## Which of the crystals that contain aluminium has the wanted effective electron mass

Using LDA in CP2K, we calculate the effective electron mass of 11 crystals that contain aluminium one by one until one reaches 0.05 mₑ, within 0.01 mₑ. The crystal structures were relaxed beforehand with PBEsol, a different method from the one used for the values here. For each candidate, the minimum direct gap is already known from previous calculations:

| candidate | structure | minimum direct gap (eV) |
|---|---|---|
| Sc2AlBiO6 | R3 | 2.5 |
| Al3Ga2As3P2 | R3m | 1.1 |
| ScAl7N8 | Cm | 4.1 |
| ScZn2Al3O8 | Cm | 2.5 |
| Al3Ga3In2N8 | Pm | 1.2 |
| Zn2AlGa2InO8 | Pm | 1.4 |
| Al3In3As5P | Cm | 0.6 |
| Al3In2N5 | R3m | 1.1 |
| AlGaO3 | R3c | 3.9 |
| Zn2Al3GaO8 | Cm | 2.3 |
| Al2InAs3 | C222 | 1.0 |

Earlier data on crystals that contain aluminium show a tendency that helps here. Those with a larger minimum direct gap mostly also have a larger effective electron mass, and the next candidate is chosen accordingly. The first calculation, for Al3In2N5, gives an effective electron mass of 0.18 mₑ. Since the result lies above the target, we turn to a crystal with a smaller minimum direct gap. This is Al3In3As5P, at 0.6 eV, and it gives 0.05 mₑ. This crystal is the one that was looked for, so the search ends here.